Here's the question. At what strain along [100] under uniaxial stress does the volume per atom of BaSrTi2O6 (P4/mmm) reach 12.02 Å³, within 0.02 Å³? We answer it with PET-OMAD-S calculations in UPET. We can't pick any setting we like. We can run at -2.4, -1.2, 0, +1.2 and +2.4 %, and only there.

Start with −1.2 %. It comes out at 12.09 Å³.
Right now we are too high. Here is the physics: stretching a crystal usually gives it more volume. That points to −2.4 %. The result is 12.01 Å³.
That is close enough to 12.02 Å³. The search is done after two runs.